Minimum direct gap of Zn4TeSeS2 (Pmm2) as a function of biaxial strain in the (010) plane

At which biaxial strain in the (010) plane does Zn4TeSeS2 (Pmm2) attain a minimum direct gap of 1.08 eV, to within 0.01 eV? This was determined from PBEsol calculations performed with Quantum ESPRESSO. Calculations are available only at the following settings: -3, -2, -1 and 0 %.

The search started at 0 % with a result of 1.10 eV. Since the initial calculation was performed at the extreme setting and already exceeded the target, the search could continue in one direction only. The setting -1 % was examined next and yielded 1.08 eV. The tolerance is thus satisfied, and the search terminates after two runs.